The task: find the pressure at which CdSnO2 (P4mm) has a minimum direct gap of 0.967 eV, within 0.006 eV. We use PBE+D3(BJ)+SOC in VASP for each run. The structures used here come from an earlier relaxation with PBE+D3(BJ). Keep the available settings in mind. They are 0, 1.5, 3 and 4.5 GPa, and nothing in between.

Our first setting is 0 GPa. It gives 1.098 eV. Since the first setting was at the end of the list and gave a value that is too high, the remaining settings all lie on one side. We take 3 GPa. The result is 1.005 eV. The linear estimate from the last two runs is about 4.2 GPa. The nearest setting is 4.5 GPa. There we get 0.969 eV. The search ends here, after three runs, since this result meets the target within the tolerance.